Goal: find, among 11 films with (110) faces, one with an ionisation energy of 5.473 eV (±0.060 eV). Each candidate is calculated in turn with HSE06+D3(BJ) in VASP. Relaxation was done separately, with PBEsol. Previous calculations provide the band gap for each candidate, listed below.

```
candidate      crystal structure                     film  band gap (eV)
GaCuSe2(110)               I-42d                    7.9 Å          2.185
InSb(110)            zinc blende                   11.5 Å          1.179
InAs(110)            zinc blende                   10.8 Å          1.329
SrTe(110)              rock salt                   18.7 Å          2.172
CdGeAs2(110)               I-42d                    8.4 Å          1.148
LiCl(110)              rock salt                    7.2 Å          6.388
BAs(110)                       –  14 Å, As at the surface          1.026
LiAsSe2(110)                C2/m                   16.3 Å          0.472
Zn5Se2S3(110)                  –  10 Å, Se at the surface          3.251
AlSb(110)            zinc blende                    8.7 Å          1.324
CuI(110)             zinc blende                    8.4 Å          3.092
```

Going by past results for films with (110) faces, those with a larger band gap mostly show a higher ionisation energy, and the candidate is chosen accordingly.

LiAsSe2(110) goes first and gives an ionisation energy of 5.320 eV.

As the value fell short of the target, BAs(110), whose band gap is larger at 1.026 eV, was calculated next and gave 5.504 eV.

It matches 5.473 eV, which ends the search after two runs.